Defect formation energy across nitrogen interstitials: looking for a match to the target

Which of 13 nitrogen interstitials has a defect formation energy of −4.1 eV, within 0.3 eV? The defect formation energy was calculated with PBEsol in the unnamed code, one candidate at a time. Below, each candidate is listed with its maximum shift of a host atom as found in earlier calculations.

```json
[
  {"candidate": "Y2Sc3N5", "crystal structure": "R-3m", "defect": "N interstitial, cell of 41 atoms", "max. shift of a host atom (Å)": 0.627},
  {"candidate": "ScNi2", "crystal structure": "cubic Laves", "defect": "N interstitial, cell of 25 atoms", "max. shift of a host atom (Å)": 0.498},
  {"candidate": "SiGe5N8", "crystal structure": "I-4", "defect": "N interstitial, cell of 29 atoms", "max. shift of a host atom (Å)": 0.571},
  {"candidate": "Si2Ge3SnN8", "crystal structure": "Pm", "defect": "N interstitial, cell of 29 atoms", "max. shift of a host atom (Å)": 0.504},
  {"candidate": "ThLuAl6", "crystal structure": "P-6m2", "defect": "N interstitial, cell of 25 atoms", "max. shift of a host atom (Å)": 0.111},
  {"candidate": "Nb4C3", "crystal structure": "R-3m", "defect": "N interstitial, cell of 29 atoms", "max. shift of a host atom (Å)": 0.032},
  {"candidate": "ScAl3", "crystal structure": "Cu3Au type", "defect": "N interstitial, cell of 33 atoms", "max. shift of a host atom (Å)": 0.113},
  {"candidate": "Zr3HfCN3", "crystal structure": "Amm2", "defect": "N interstitial, cell of 33 atoms", "max. shift of a host atom (Å)": 0.210},
  {"candidate": "Ti8C5", "crystal structure": "R-3m", "defect": "N interstitial, cell of 27 atoms", "max. shift of a host atom (Å)": 0.091},
  {"candidate": "BN", "crystal structure": "wurtzite", "defect": "N interstitial, cell of 37 atoms", "max. shift of a host atom (Å)": 0.611},
  {"candidate": "Ir", "crystal structure": "fcc", "defect": "N interstitial, cell of 28 atoms", "max. shift of a host atom (Å)": 0.205},
  {"candidate": "Nb", "crystal structure": "I4/mmm", "defect": "N interstitial, +1.5% biaxial strain in the (001) plane, cell of 33 atoms", "max. shift of a host atom (Å)": 0.380},
  {"candidate": "Zr4CN3", "crystal structure": "C2/m", "defect": "N interstitial, cell of 33 atoms", "max. shift of a host atom (Å)": 0.580}
]
```

For nitrogen interstitials, previous calculations suggest a simple rule: where the maximum shift of a host atom is larger, the defect formation energy is mostly higher. The next candidate is picked accordingly.

Starting with the N interstitial in SiGe5N8, the calculated defect formation energy is 3.8 eV. That is too high, so a crystal with a smaller maximum shift of a host atom comes next: the N interstitial in Ti8C5, with a maximum shift of a host atom of 0.091 Å. It gives −4.0 eV. This crystal is the one we were looking for, so the search stops here.